We sought, among 13 crystals with the cubic perovskite structure, a crystal with a lattice parameter a of 5.6949 Å, within 0.1000 Å. The lattice parameter a was calculated for one candidate at a time with PBE in ABINIT.

Known values of mean atomic mass for the candidates are collected in the table below.

\begin{tabular}{lr}
\hline
candidate & mean atomic mass (u) \\
\hline
KMgH3 & 13 \\
SrSnO3 & 51 \\
CsNbO3 & 55 \\
CsBaI3 & 130 \\
TiSnO3 & 43 \\
CaSnO3 & 41 \\
RbZnF3 & 42 \\
CaTiO3 & 27 \\
CsSrI3 & 120 \\
CsSnBr3 & 98 \\
MgSnO3 & 38 \\
KZnF3 & 32 \\
TaAgO3 & 67 \\
\hline
\end{tabular}

The choice of the next candidate draws on earlier results for crystals with the cubic perovskite structure, in which a higher mean atomic mass was mostly accompanied by a larger lattice parameter a. We began with TaAgO3, obtaining a lattice parameter a of 3.9874 Å. The value lies below the target. The next candidate, CsSrI3, has a higher mean atomic mass of 120 u and yields 6.4689 Å. Joining the last two points by a straight line suggests a mean atomic mass of roughly 103 u. We therefore calculated CsSnBr3 (98 u), the closest of those left, obtaining 5.8887 Å. After three runs, the search was stopped without a match. On the basis of the results obtained and the rule used to guide the search, the crystal sought should have a mean atomic mass between 67 u and 98 u, but none of the untried candidates falls within this range. The closest value found was that of CsSnBr3, at 5.8887 Å.